The question here is at which biaxial strain in the (0001) plane the mean nearest-neighbour distance of Ga2SbAs (P3m1) reaches 2.582 Å, within 0.001 Å, and calculations with PBE in VASP are used to answer it. Runs are possible at no settings other than 0, +1, +2 and +3 %, so the question can be answered only to within the spacing of this set.

At 0 %, the starting point, the result is 2.557 Å.

It is known that stretching a crystal usually moves its atoms apart. With the current value too low, this fixes the side on which the search must continue, and the run with +1 % returned 2.566 Å.

The last two runs, joined by a straight line, suggest that the target is reached at about +2.8 %. We therefore take +3 %, the nearest setting, and obtain 2.582 Å.

The result falls within the tolerance of the target, and the search is complete after three runs.